Density across crystals of two elements: finding a match to the target

The search covers 11 crystals of two elements, looking for a density of 10.86 g/cm³ within 0.30 g/cm³, and each candidate is calculated individually with rSCAN in VASP.

For all candidates the mean atomic mass is known in advance, as shown in the following table.

| candidate | mean atomic mass (u) |
|---|---|
| PdP2 (Pa-3) | 56 |
| CaPb2 (P6_3/mmc) | 151 |
| GeSn (zinc blende) | 96 |
| IrMo (CsCl type) | 144 |
| AuPd2 (fluorite) | 137 |
| Nb3Au (Pm-3n) | 119 |
| Ag3Sb (P6_3/mmc) | 111 |
| HfRu (CsCl type) | 140 |
| SrSe (rock salt) | 83 |
| Ag3Pt (P2/m) | 130 |
| Zr3C (R-3c) | 71 |

For crystals of two elements, earlier results show that the density is mostly higher where the mean atomic mass is higher, so the search follows that trend. The search begins with IrMo, for which the density is 15.62 g/cm³. As the result lies above the target, the search continues with Ag3Sb, where the mean atomic mass is lower at 111 u, and obtains 8.80 g/cm³. Following a linear estimate based on the last two results, a mean atomic mass near 121 u should hit the target. Among the candidates left, Nb3Au (119 u) is nearest and gives 11.01 g/cm³. So Nb3Au is the answer, giving 11.01 g/cm³, and the search needed three runs.